The mean nearest-neighbour distance of LuNbSe4 (P-6m2) as the biaxial strain in the (0001) plane is varied

At which biaxial strain in the (0001) plane does the mean nearest-neighbour distance of LuNbSe4 (P-6m2) come to 2.6936 Å, within 0.0006 Å? We answered this with PBE+D3(BJ) calculations in the unnamed code. Only -1, -0.5, 0, +0.5 and +1 % are available as settings for the runs.

The first run, at −0.5 %, gives 2.6918 Å. The current result is too low. Because stretching a crystal usually moves its atoms apart, the search moved to +0.5 %, which gave 2.6980 Å. The linear estimate is −0.21 %. The nearest setting we can use is 0 %. It gives 2.6949 Å. −0.5 % and 0 % are adjacent settings, and the target of 2.6936 Å falls between their results. Neither result lies within the tolerance. The search therefore ends without a match. The nearest result is 2.6949 Å, from 0 %. By linear interpolation, the target would be reached near −0.21 %.